# Finding the biaxial strain in the (001) plane that gives Sc2SiGeO7 (Cm) its wanted density

Calculations with PBEsol in the unnamed plane-wave code tell us at which biaxial strain in the (001) plane the density of Sc2SiGeO7 (Cm) equals 3.784 g/cm³ within 0.006 g/cm³. Only the settings -1.6, -0.8, 0, +0.8 and +1.6 % are available for a run, and the search stays within them.

At -0.8 %, the first calculation yields 3.868 g/cm³. The current result is too high. Since stretching a crystal usually lowers its density, the next run moves to 0 %, which gives 3.838 g/cm³. Drawing a straight line through the last two results, we expect the target at about +1.44 %. The closest setting we can use is +1.6 %, which yields 3.780 g/cm³. With this value inside the tolerance, no further run is needed.

The table below lists every run described above, in the order in which we make them.

| strain (%) | density (g/cm³) |
|---|---|
| -0.8 | 3.868 |
| 0 | 3.838 |
| 1.6 | 3.780 |